# Adjusting the share of Se replaced by S to reach a target mean nearest-neighbour distance in Li2Se (antifluorite)

Our goal is a mean nearest-neighbour distance of 2.5715 Å for Li2Se (antifluorite), within 0.0060 Å, and the setting we can change is the share of Se replaced by S. We find it by running PBEsol calculations in Quantum ESPRESSO 7.5. To answer this, we work with a short list of settings: 0, 25, 50, 75 and 100 %. No other settings can be used for the runs.

The first run, at 50 %, gives 2.4928 Å. The value is below the target. With only one result, we do not yet know which direction raises it, so we try 25 % next and get 2.5133 Å. The value moved toward the target without reaching it. The next run goes further, to 0 %, and gives 2.5749 Å. This is within the tolerance, so we stop. In total the search needed three runs.